Problem: at which strain along [1-100] under uniaxial stress does the volume per atom of MgAlInO4 (R3m) reach 11.580 Å³, within 0.006 Å³? Calculations with MACE-MPA-0 in MACE answer this. Results can be obtained for -1, 0, +1 and +2 %, and for no other settings.

The first run, at 0 %, gives 11.540 Å³. Next step: +1 %, chosen because the value is too low and stretching a crystal usually gives it more volume. This run gives 11.581 Å³.

The search therefore ends here, after two runs, with a result close enough to 11.580 Å³. Exactly 11.580 Å³ would lie near +0.98 %, interpolated between the runs.